The density of TiNiSi (half-Heusler) as a function of biaxial strain in the (110) plane

Using PET-MAD-S 1.6 in UPET, we search for the biaxial strain in the (110) plane that gives TiNiSi (half-Heusler) a density of 5.560 g/cm³, within a tolerance of 0.010 g/cm³. Only the settings -3.6, -2.4, -1.2 and 0 % can actually be computed here.

A first run at 0 % comes out at 5.278 g/cm³.

We are too low at the moment. Recall that stretching a crystal usually lowers its density. Following that, we try −2.4 % next, which gives 5.461 g/cm³.

From a linear estimate, the target should lie near −3.7 %. The closest setting available is −3.6 %, giving 5.558 g/cm³.

This is within the tolerance, and no further runs are needed.